This workflow searches 11 crystals of space group R-3m for one whose minimum direct gap equals 0.909 eV to within 0.100 eV, calculating candidates one after another with r2SCAN+D3(BJ) in VASP.

The table below lists the volume per atom of each candidate, as known from earlier calculations.

| candidate | volume per atom (Å³) |
|---|---|
| HfS2 | 22.671 |
| Tl2O | 22.889 |
| LiAuCl2 | 18.654 |
| La2GeCl2 | 30.582 |
| Sb2TeSe2 | 28.772 |
| BeTe | 23.415 |
| AlAgO2 | 10.870 |
| B4C3 | 6.315 |
| La2GeI2 | 37.556 |
| LiSbS2 | 19.797 |
| Sb2S3 | 24.165 |

The choice is guided by earlier results for crystals of space group R-3m, where the minimum direct gap is mostly smaller when the volume per atom is larger. For HfS2, the first crystal calculated, the minimum direct gap is 2.356 eV. With the last result too high, La2GeI2 is chosen next for its larger volume per atom of 37.556 Å³. Its calculation gives 0.627 eV. The result falls short of the target, so the search moves to La2GeCl2, whose volume per atom of 30.582 Å³ is smaller. It gives 0.709 eV. Since the result lies below the target, a crystal with a smaller volume per atom is taken next: Sb2S3, at 24.165 Å³, which gives 0.543 eV. Here the rule of thumb fails: Sb2S3 moves the result away from the target, showing that the volume per atom alone does not determine it. The workflow continues with another candidate. With the last result too low, Tl2O is chosen next for its smaller volume per atom of 22.889 Å³. Its calculation gives 0.927 eV. This crystal is therefore the one the search was looking for, and the search ends after five runs.